# Finding the pressure at which ZnSiN2 (R3m) reaches a target lattice parameter c

To find the pressure that brings the lattice parameter c of ZnSiN2 (R3m) to 15.42 Å (tolerance 0.02 Å), we ran a series of r2SCAN calculations in VASP 6.6.1. Within this study, runs can be made at 0, 5, 10 and 15 GPa and at no other setting.

At 0 GPa, the initial calculation yields 15.56 Å.

At this stage the result was too high. It is known that pressure usually shortens the lattice parameters, so 5 GPa was chosen next, giving 15.43 Å.

This lies within the tolerance, and the search for 15.42 Å ended after two runs.